Here the question is which of 10 crystals that contain silicon reaches a band gap of 5.3 eV, within 0.3 eV. The candidates are calculated with HSE06 in VASP 6.6.1, one at a time. These calculations start from structures that had been relaxed with r2SCAN, not with the method used for the values themselves.

Each candidate's mean atomic mass is known in advance. The values are as follows.

| candidate | mean atomic mass (u) |
|---|---|
| Si2GeO6 (C2) | 24.98 |
| Sc4HfSi2GeO14 (Cm) | 32.32 |
| Zn2SiSnBi4 (I-4) | 139.18 |
| Si3SnO8 (C2/m) | 27.58 |
| Cd2Cu4Si2TeSe7 (Cm) | 75.97 |
| Si3Sn (Fm-3m) | 50.74 |
| ZrSiSe (P4/nmm) | 66.09 |
| ZnAg2SiS4 (Pmn2_1) | 54.68 |
| MgZn3SiSnO8 (R3m) | 35.37 |
| Cd2SiGeO6 (P2_1/c) | 42.15 |

Since earlier results for crystals that contain silicon show that a higher mean atomic mass mostly goes with a smaller band gap, we can use the mean atomic mass to guide the choice.

1. Our first choice is ZrSiSe, and its band gap turns out to be 0.0 eV.
2. Below the target: a lower mean atomic mass is needed, and Si3SnO8, at 27.58 u, gives 5.4 eV.

With this result the search ends: this crystal is the one that was looked for.